At which biaxial strain in the (0001) plane does the band gap of ScGa2InO6 (R3) come to 4.35 eV, within 0.02 eV? This was determined from mBJ calculations in VASP 6.6.1. All calculations were performed on structures relaxed beforehand with PBE. Only the settings 0, +1, +2 and +3 % are accessible in the present set of runs.

The first run, at 0 %, gives 4.48 eV. +2 % was tried next, because the first run, made at the end of the range of settings, gave a value that was too high and left candidates on one side only. It gave 4.18 eV. From a straight line through the two most recent points, the target lies at roughly +0.9 %. At +1 %, the closest setting available, we obtain 4.34 eV. Since this result is within the tolerance, no further runs were needed. In total, the search took three runs.